Screening of crystals of space group P4/nmm for a target Fermi velocity

A Fermi velocity of 6.61 ×10⁵ m/s, to within 0.10 ×10⁵ m/s, is sought among 13 crystals of space group P4/nmm. One candidate at a time is calculated with PBEsol in FLEUR.

Known values of the mean atomic mass are given for all candidates in the following table.

| candidate | mean atomic mass (u) |
|---|---|
| LiZr | 49 |
| InBi | 162 |
| TiAu | 122 |
| TiNi | 53 |
| TiRu | 74 |
| TiAg | 78 |
| TiAl | 37 |
| TiCo | 53 |
| NiPd | 83 |
| AlNi | 43 |
| HfAg | 143 |
| TiCd | 80 |
| CuW | 124 |

In earlier results for crystals of space group P4/nmm, the mean atomic mass and the Fermi velocity mostly rise together: a higher mean atomic mass is accompanied by a higher Fermi velocity. The choice of candidates follows this trend.

A first calculation is made for LiZr, giving 2.54 ×10⁵ m/s. Too low a value calls for a higher mean atomic mass, and InBi, with 162 u, is calculated next, yielding 6.62 ×10⁵ m/s. For InBi, 6.62 ×10⁵ m/s is found, which satisfies the target. In all, two runs were required.